Calculations with MACE-MPA-0 in MACE are run on one candidate at a time to find which of 9 crystals of space group Immm has a formation energy of -0.58 eV/atom, within 0.07 eV/atom. For each candidate, the mean nearest-neighbour distance from earlier calculations is as follows.

| candidate | mean nearest-neighbour distance (Å) |
|---|---|
| Zn2BeSe3 | 2.5427 |
| PdPb2O3 | 2.2504 |
| Ca2PdO3 | 2.1098 |
| Ba2PdO3 | 2.2803 |
| ZrNbGe2 | 2.6963 |
| Sr2PdO3 | 2.1970 |
| ZrHfS3O | 2.3357 |
| Ba2BiSb2 | 3.4005 |
| Cu4Pt | 2.5623 |

For crystals of space group Immm, earlier data link a larger mean nearest-neighbour distance to a higher formation energy in most cases, and this steers the selection.

Starting with Cu4Pt, the calculated formation energy is -0.08 eV/atom. The last result is too high, so a crystal with a smaller mean nearest-neighbour distance comes next: Ba2PdO3, at 2.2803 Å. It gives -2.06 eV/atom. A straight line through the last two results puts the target at a mean nearest-neighbour distance of about 2.4911 Å. Of those left, Zn2BeSe3 comes nearest (2.5427 Å) and gives -0.35 eV/atom. That is too high. The next candidate has a smaller mean nearest-neighbour distance: ZrHfS3O (2.3357 Å), which gives -1.81 eV/atom. Search closed without a match. On the results so far and the rule guiding the search, the wanted crystal should have a mean nearest-neighbour distance between 2.3357 Å and 2.5427 Å, but none of the untried candidates falls within that range. The nearest result was that of Zn2BeSe3, at -0.35 eV/atom.